### Finding the strain along [001] under uniaxial stress that gives LaLuO3 (Pnma) the desired mean nearest-neighbour distance

The search described below seeks the strain along [001] under uniaxial stress at which LaLuO3 (Pnma) has a mean nearest-neighbour distance of 2.239 Å, within 0.001 Å, with every run done with PBEsol in CP2K. Runs are available at 0, +1, +2 and +3 % and at no other settings, which means the setting in question can only be one of these.

A first calculation at 0 % yields 2.230 Å. It is known that stretching a crystal usually moves its atoms apart. With the current value too low, this pointed the search toward +1 %, and the run there gave 2.234 Å. A straight line through the last two runs reaches the target at about +2.2 %, so the nearest available setting, +2 %, is taken next and gives 2.239 Å. Since the value is within the tolerance, the search ends at this run, having used three runs in total.